Which of 12 crystals that contain aluminium has an elastic constant C11 of 75 GPa, within 10 GPa? We calculate the elastic constant C11 for one candidate at a time with PBE in VASP.

The volume per atom of every candidate is already known from earlier calculations. The table below collects these values.

| candidate | structure | volume per atom (Å³) |
|---|---|---|
| YAlN2 | R-3m | 11.6 |
| Sc3AlN4 | R-3m | 10.8 |
| Al3Mo2 | I4/mmm | 15.5 |
| ScAlN2 | R-3m | 10.0 |
| Al2AgPd | Heusler | 15.4 |
| AlSb | zinc blende | 30.3 |
| AlGa2AsP2 | P3m1 | 21.8 |
| Al4GaAs5 | R3m | 23.6 |
| InAlN2 | P4/mmm | 11.0 |
| Li2AlGaGe2 | R3m | 18.2 |
| AlCo3C | Pm-3m | 10.3 |
| Al2BiAs | P-4m2 | 28.0 |

For crystals that contain aluminium, a larger volume per atom has mostly gone along with a lower elastic constant C11 in earlier results. That trend guides which candidate to try. Starting with InAlN2, the calculation gives 395 GPa. Too high, so a larger volume per atom is called for. The next choice is Al4GaAs5, at 23.6 Å³, and it yields 127 GPa. A linear estimate from the last two results points to a volume per atom near 26.0 Å³. The nearest remaining candidate is Al2BiAs, at 28.0 Å³, which yields 94 GPa. Since the result is above the target, the next candidate should have a larger volume per atom. We pick AlSb (30.3 Å³), which gives 76 GPa. It therefore matches the target of 75 GPa, and the search is complete.